## Finding the pressure that gives LaYGa2O6 (P4/mmm) the lattice parameter a we want

So, for LaYGa2O6 (P4/mmm): which pressure brings its lattice parameter a to 3.84 Å, to within 0.01 Å? We'll work it out with PET-OMat-S, using UPET 0.3.1. Keep in mind that the choices are 0, 3, 6 and 9 GPa. We can't do a run at any other setting.

Starting at 3 GPa, we get 3.86 Å.

So far the result is too high. The physics helps here: pressure usually shortens the lattice parameters. Following that, we pick 9 GPa, which comes out at 3.82 Å.

If you draw a straight line through the last two points, it reaches the target near 6.0 GPa. So we go to 6 GPa, the closest available, and get 3.84 Å.

That's within the tolerance of the target, so we can stop here.